Here we search for one setting. What strain along [1-100] under uniaxial stress brings the maximum zone-centre phonon frequency without LO shift of MgZnO2 (R-3m) to 529.04 cm⁻¹? We accept any result within 1.00 cm⁻¹. The runs use SIESTA with PBE. Runs are possible at -2, -1, 0, +1 and +2 %, and at no other setting.

Our starting point is 0 %. There the value is 526.83 cm⁻¹. The result lies below the target. One run gives no direction, so we test +2 %. That gives 513.81 cm⁻¹. The last step went the wrong way. So we go to the other side, to -1 %. It gives 529.29 cm⁻¹. This is within the tolerance, and the search ends. In total we made three runs. If we interpolate between runs, the exact value of 529.04 cm⁻¹ falls at about -0.90 %.